**Finding the right strain along [1-100] under uniaxial stress for a target density of Si2GeN4 (R3m)**

At what strain along [1-100] under uniaxial stress is the density of Si2GeN4 (R3m) equal to 4.65 g/cm³, within 0.01 g/cm³? We settle this with GFN1-xTB calculations in tblite 0.8.0. Calculations can be done at -2.4, -1.2, 0, +1.2 and +2.4 % and at no other settings.

The first run, at +2.4 %, gives 4.57 g/cm³. So far the result is too low. We know that stretching a crystal usually lowers its density. That points us to 0 %, and this run gives 4.64 g/cm³. This lands close enough to 4.65 g/cm³, and we stop.